I looked for the share of Sc replaced by Ga at which ScN (rock salt) has a density of 7.16 g/cm³, within 0.10 g/cm³. The runs used SevenNet-l3i5 in SevenNet. We can only run it at 0, 25, 50, 75 and 100 %.

First I tried 50 %. The result was 5.46 g/cm³.

That was below the target, and one run can't show the direction. A second run at 100 % gave 7.12 g/cm³.

This lies within the tolerance of the target. The search took two runs.